Which of 14 crystals that contain indium has a Debye temperature of 172.77 K, within 20.00 K? We calculate the Debye temperature for one candidate at a time, using PET-MAD-S 1.6 in UPET.

The volume per atom of each candidate has been calculated before. These results are collected below.

```json
[
  {"candidate": "ScAl2InN4", "structure": "I-4", "volume per atom (Å³)": 12.54},
  {"candidate": "Ga3In2P5", "structure": "Cm", "volume per atom (Å³)": 22.29},
  {"candidate": "InI", "structure": "CsCl type", "volume per atom (Å³)": 37.73},
  {"candidate": "YSc4InN6", "structure": "C2/m", "volume per atom (Å³)": 12.13},
  {"candidate": "GaIn2As3", "structure": "P3m1", "volume per atom (Å³)": 26.59},
  {"candidate": "Y3ScIn4B4N12", "structure": "P3m1", "volume per atom (Å³)": 12.47},
  {"candidate": "Zn4In2CuAgSe8", "structure": "Amm2", "volume per atom (Å³)": 24.43},
  {"candidate": "Ta4InTe4Se4", "structure": "F-43m", "volume per atom (Å³)": 26.74},
  {"candidate": "In5SbAs3P", "structure": "Cm", "volume per atom (Å³)": 29.02},
  {"candidate": "Al3GaInAs5", "structure": "R3m", "volume per atom (Å³)": 23.96},
  {"candidate": "In3SbAsP", "structure": "P3m1", "volume per atom (Å³)": 29.52},
  {"candidate": "KInSn", "structure": "half-Heusler", "volume per atom (Å³)": 33.61},
  {"candidate": "Al2Ga3InP6", "structure": "Cm", "volume per atom (Å³)": 21.18},
  {"candidate": "InB3N4", "structure": "P3m1", "volume per atom (Å³)": 7.95}
]
```

We can make use of earlier results for crystals that contain indium. In those, the volume per atom and the Debye temperature mostly move in opposite directions, so a larger volume per atom points to a lower Debye temperature.

The search opens with In5SbAs3P, whose Debye temperature turns out to be 231.25 K. Too high. To bring the value down, we move to a larger volume per atom. The next candidate is In3SbAsP with 29.52 Å³, and it gives 228.39 K. That is too high, so next we pick a crystal with a larger volume per atom: KInSn, at 33.61 Å³. It gives 180.06 K. That is close enough to 172.77 K, and the search ends with this crystal.